At which pressure does the maximum atomic spin moment of Co2NiIr (P4/mmm) come to 1.384 μB, within 0.010 μB? This was determined from WC calculations in FLEUR. Structural relaxation was done separately with PBE, and the relaxed structures were used as input. Calculations can be carried out at 0, 4, 8, 12 and 16 GPa only.

Starting at 0 GPa, the result is 1.538 μB. 8 GPa was taken next, giving 1.441 μB. This follows because the first run, made at an extreme setting, was too high, so only settings on one side were left.

From a straight line through the two most recent results, the target should be met near 12.7 GPa. The run was made at 12 GPa, the nearest possible setting, giving 1.380 μB. The target of 1.384 μB is thus met within tolerance, and the search stops here.